At which biaxial strain in the (010) plane does the volume per atom of AlInO3 (Cm) reach 11.613 Å³, within 0.030 Å³? Calculations with MACE-MPA-0 in MACE answer this. The available settings are limited to -1, 0, +1 and +2 %.

At 0 %, the first calculation gives 11.794 Å³. So far the value is too high. It is known that stretching a crystal usually gives it more volume. This points to -1 % as the next setting. The result is 11.624 Å³. This is within the tolerance. The search ends.